Screening crystals of space group R-3m for a target volume per atom

Which of 15 crystals of space group R-3m has a volume per atom of 13.490 Å³, within 0.800 Å³? We calculate the volume per atom for one candidate at a time with SCAN+rVV10 in VASP.

The mean atomic mass of each candidate is already known and appears in the table below.

```
candidate  mean atomic mass (u)
CdCN2                        38
Bi2Te2Se                    150
ZrHfN2                       74
CoCl2                        43
YAgO2                        57
Bi2Te2S                     141
Sn2SeS3                      69
YCuO2                        46
Sn2SeS                       87
AlAgO2                       42
AlAgS2                       50
Zr2Mo2C3N                    53
Ge2SeS                       64
AlAgSe2                      73
MgCN2                        16
```

Earlier results for crystals of space group R-3m show that those with a higher mean atomic mass mostly have a larger volume per atom. This guides the choice of the next candidate. A calculation on Bi2Te2S opens the search and returns 31.512 Å³. The result lies above the target. We move to a lower mean atomic mass and take AlAgS2 (50 u), which yields 19.248 Å³. This is too high, so the next candidate has a lower mean atomic mass: MgCN2, at 16 u. It gives 10.636 Å³. The last two results suggest, by a linear estimate, a mean atomic mass of about 27 u, so the next candidate is CdCN2 (38 u). Its result is 13.068 Å³. That identifies the crystal in question, which ends the search after four runs.